The target is a density of 6.975 g/cm³ for BiSb3Te4Se2 (Imm2), with a tolerance of 0.010 g/cm³. We vary the pressure and compute each setting with r2SCAN in VASP 6.6.1. Runs are possible only at 0, 0.5, 1 and 1.5 GPa, and the search therefore stays within this set.

At 1 GPa, the first calculation yields 6.902 g/cm³. The current value is too low. Since pressure raises the density, the search moves to 1.5 GPa, which gives 6.971 g/cm³. This lies within the tolerance, and the search ends after two runs.